### Search among point defects in crystals that contain germanium for a target defect formation energy

Among 13 point defects in crystals that contain germanium, one with a defect formation energy of 1.158 eV (tolerance 0.100 eV) is sought. Candidates are calculated one by one using PET-OMat-S in UPET 0.3.1.

Table of maximum shifts of a host atom for all candidates, taken from earlier calculations:

| candidate | crystal structure | defect | max. shift of a host atom (Å) |
|---|---|---|---|
| SiGe3 | C2/m | Si-on-Ge antisite (site 2 of 2), +0.8% biaxial strain in the (100) plane, cell of 32 atoms | 0.046 |
| Ni4Si3Ge | Pm | Si-on-Ge antisite, cell of 32 atoms | 0.077 |
| Si7Ge | P-43m | Ge-on-Si antisite (next to 1 Ge and 3 Si), cell of 32 atoms | 0.042 |
| Si3Ge2 | R3m | Ge vacancy (next to 1 Ge and 3 Si), cell of 29 atoms | 2.216 |
| SiGe | R3m | Ge vacancy (site 1 of 4), cell of 31 atoms | 0.387 |
| Si3Ge5C4 | Pm | Si-on-C antisite (site 3 of 4), cell of 24 atoms | 0.347 |
| Si8Ge7Sn | R3m | Sn-on-Si antisite (site 5 of 8), cell of 48 atoms | 0.182 |
| Si3Ge2C | P3m1 | Si vacancy (next to 4 Ge), cell of 23 atoms | 0.356 |
| Si3GeSnC3 | P3m1 | Sn-on-Ge antisite, cell of 32 atoms | 0.469 |
| Hf2NiPtGe2 | P-4m2 | Pt-on-Hf antisite, cell of 24 atoms | 0.108 |
| GeSnO4 | Cmmm | H interstitial, cell of 25 atoms | 0.213 |
| Ge4SnTe4S | R3m | Ge-on-Te antisite (site 1 of 4), cell of 30 atoms | 0.339 |
| W2Mo2Si5Ge3 | Pm | H interstitial, cell of 25 atoms | 0.171 |

Guiding rule, from earlier results for point defects in crystals that contain germanium: the maximum shift of a host atom and the defect formation energy mostly rise together, so a larger maximum shift of a host atom points to a higher defect formation energy.

Run 1: the H interstitial in GeSnO4, 0.249 eV. This is too low, so a crystal with a larger maximum shift of a host atom is next: the Sn-on-Ge antisite in Si3GeSnC3, with 0.469 Å. It gives 1.183 eV. This crystal meets the target, and no further candidates need to be checked.